### Biaxial strain in the (001) plane as a control on the volume per atom of ZrTiN2 (P4/mmm)

We want the volume per atom of ZrTiN2 (P4/mmm) at 10.83 Å³, within 0.04 Å³. Calculations with PBE in VASP tell us which biaxial strain in the (001) plane achieves this. We restrict the search to -2.4, -1.2, 0, +1.2 and +2.4 %, since these are the only settings at which a run is possible.

A first calculation at +2.4 % gives 11.43 Å³.

The value so far is too high. Since stretching a crystal usually gives it more volume, we move to +1.2 %, which gives 11.22 Å³.

We fit a straight line to the last two runs and read off about −1.0 %. The run at −1.2 %, nearest to that, gives 10.82 Å³.

This is within the tolerance, so the search stops here.